The target is a formation energy of -0.66 eV/atom for ZnGeN2 (P2_1/c), within 0.03 eV/atom. We calculate with PBE in the unnamed code to locate the share of Ge replaced by Si that gives it. Runs are available at 0, 25, 50, 75 and 100 % and at no other setting.

Our first run uses 75 % and returns -0.52 eV/atom. The value lies above the target. With only one run, the direction is unclear, so a second run at 25 % follows and gives -0.23 eV/atom. The linear estimate from the last two runs points to about 99 %, so we run at 100 %, the closest available setting. It yields -0.67 eV/atom. This is within the tolerance, so the search ends.

The table below lists every run described above, in the order we carry them out.

```
share replaced (%)  formation energy (eV/atom)
75                                       -0.52
25                                       -0.23
100                                      -0.67
```